The question is at which pressure the lattice parameter a of SrSnO3 (cubic perovskite) reaches 4.015 Å, within 0.004 Å. Calculations with PBEsol in GPAW answer it. Runs can be carried out at 0, 2.5, 5 and 10 GPa and at no other settings.

A first calculation at 2.5 GPa yields 4.035 Å. The current value is too high. From physics, pressure usually shortens the lattice parameters. The search therefore moves to 10 GPa. This run gives 3.981 Å. The last two runs define a straight line. That line meets the target at about 5.3 GPa. The next run is at the nearest available setting, 5 GPa, and gives 4.016 Å. That meets the target of 4.015 Å. No further runs are needed.

The runs described above are summarized in the next table. Their order is the order in which they were made.

```
pressure (GPa)  a (Å)
2.5             4.035
10              3.981
5               4.016
```